Adjusting biaxial strain in the (001) plane to reach a set volume per atom for TiN (rock salt)

This report covers a search for the biaxial strain in the (001) plane that gives TiN (rock salt) a volume per atom of 9.95 Å³ within 0.02 Å³, based on optB88-vdW calculations in CP2K. Runs can only be made at the following settings: 0, +0.75, +1.5 and +2.25 %.

The initial calculation is made at 0 % and returns 9.60 Å³. The result so far is too low, and stretching a crystal usually gives it more volume. On that basis the search continues with +0.75 %, which returns 9.71 Å³.

A straight line through the last two runs reaches the target at about +2.39 %. The nearest available setting, +2.25 %, gives 9.95 Å³. The search ends here, since the result is close enough to the target. Total: three runs.